### The share of Nb replaced by Ta at which NbN (NiAs type) attains a given volume per atom

Which share of Nb replaced by Ta brings the volume per atom of NbN (NiAs type) to 10.912 Å³, within 0.009 Å³, was established by successive PET-OMat-S calculations with UPET 0.3.1. Calculations are available only at 0, 12.5, 62.5, 87.5 and 100 %, so the search is confined to these settings.

The value obtained at 100 %, the starting point, is 10.749 Å³. With the first run placed at one end of the range of settings and its result too low, the remaining candidates all lay on one side, and the following run, at 87.5 %, gave 10.771 Å³. According to a linear estimate from the last two runs, the target lies near 7 %. At 12.5 %, the nearest setting available, the calculation yields 10.908 Å³. This lies within the tolerance, and the search ended there.

All runs mentioned in the preceding account are summarized below in their original order.

```
share replaced (%),volume per atom (Å³)
100,10.749
87.5,10.771
12.5,10.908
```